Which of 11 films with (001) faces that contain oxygen has an electron affinity of 5.56 eV, within 0.10 eV? To find out, we calculate the electron affinity for one candidate after another with LDA in VASP 6.6.1.

The table below collects the mean nearest-neighbour distance for every candidate, taken from earlier calculations.

| candidate | crystal structure | film | mean nearest-neighbour distance (Å) |
|---|---|---|---|
| SiGeO4(001) | P-42_1m | 11.1 Å | 1.785 |
| Ta2O5(001) | C2/m | 10.3 Å | 1.901 |
| ScTaO4(001) | P2/c | 5.1 Å | 1.890 |
| ZnSnO3(001) | C2/m | 5.8 Å | 1.917 |
| Si5S2O8(001) | – | 9 Å, S at the surface | 1.655 |
| AlGaO3(001) | C2/m | 16.5 Å | 1.830 |
| BaSrSnO4(001) | – | 13 Å, Sr at the surface | 2.212 |
| HfO2(001) | rutile | 4.8 Å | 1.972 |
| Mg2SO(001) | – | 8 Å, S at the surface | 2.116 |
| MgTi2O5(001) | Cmcm | 14.8 Å | 1.846 |
| Mg4ZnO5(001) | Immm | 7.4 Å | 2.013 |

Since earlier results for films with (001) faces that contain oxygen show that those with a larger mean nearest-neighbour distance mostly have a smaller electron affinity, we let the mean nearest-neighbour distance guide which candidate comes next. The search begins with ScTaO4(001), at 4.31 eV. Because the result is too low, we choose SiGeO4(001) next, whose mean nearest-neighbour distance of 1.785 Å is smaller. Its value is 5.55 eV. This crystal meets the tolerance, and the search closes after two runs.